## Tuning the lattice parameter a of ZnGa4CdO8 (F-43m) by pressure

At which pressure does the lattice parameter a of ZnGa4CdO8 (F-43m) reach 8.478 Å, within 0.010 Å? PBEsol calculations in ABINIT 10.8.3 answer this. Only 0, 5, 10 and 20 GPa are available as settings for the runs.

We start at 10 GPa and obtain 8.344 Å. The value so far is too low. Since pressure usually shortens the lattice parameters, the next setting is 5 GPa, which gives 8.410 Å. From a straight line through the last two points, the target lies at about −0.2 GPa. At 0 GPa, the nearest available setting, the run gives 8.485 Å. The result is close enough to 8.478 Å, and the search ends here.

The table lists all runs described above in the order in which they were made.

```
pressure (GPa)	a (Å)
10	8.344
5	8.410
0	8.485
```